Which of 14 crystals that contain aluminium has an elastic constant C12 of 124.7 GPa, within 4.0 GPa? The elastic constant C12 is calculated with PET-OMAD-S+D3(BJ) in UPET, one candidate at a time. For each candidate, the formation energy is already known from earlier calculations and is given below.

| candidate | formation energy (eV/atom) |
|---|---|
| NaAlSi2N4 (I-4) | -1.17 |
| AlGaIn4N6 (P3m1) | -0.34 |
| Al2GaSbAs2 (I-4m2) | -0.19 |
| AlGa2As2P (P3m1) | -0.33 |
| AlB3P4 (P-43m) | -0.22 |
| Al5InP6 (P3m1) | -0.44 |
| Al2AsP (R3m) | -0.43 |
| ScAl2GaN4 (R-3m) | -1.34 |
| Al2SbAs (P3m1) | -0.16 |
| Al5As2P3 (I-4m2) | -0.45 |
| Al5AsP4 (I-4) | -0.48 |
| YAl2GaN4 (P-42m) | -1.19 |
| Al4B3As6N (R3m) | -0.09 |
| Al2InSb2As (I-4m2) | -0.08 |

Since earlier results for crystals that contain aluminium show that those with a higher formation energy mostly have a lower elastic constant C12, the formation energy of each candidate offered a guide to where its elastic constant C12 would lie. Starting with AlB3P4, the calculation gives 91.8 GPa. The result lies below the target. The next candidate therefore has a lower formation energy: Al5AsP4, at -0.48 eV/atom, which gives 56.3 GPa. The result for Al5AsP4 moved away from the target, against the rule of thumb, so the formation energy is not all that counts. The search continues. With the value too low, a candidate with a lower formation energy follows. YAl2GaN4, whose formation energy is -1.19 eV/atom, gives 149.0 GPa. This is above the target, and NaAlSi2N4 is chosen next for its higher formation energy of -1.17 eV/atom. It yields 124.9 GPa. This crystal is the one that was looked for, and the search ends after four runs.